Using tblite with GFN1-xTB, several runs were made to find the strain along [111] under uniaxial stress at which Sn (diamond) has a volume per atom of 34.705 Å³, allowing a difference of 0.030 Å³. Calculations can only be carried out at the following settings: -2, -1, 0, +1 and +2 %.

Starting at 0 %, the calculated value is 34.434 Å³.

At this stage the value is too low. Since stretching a crystal usually gives it more volume, the search moved to +2 %, and the calculation there gave 34.702 Å³.

This meets the target of 34.705 Å³ within the tolerance, and the search ends.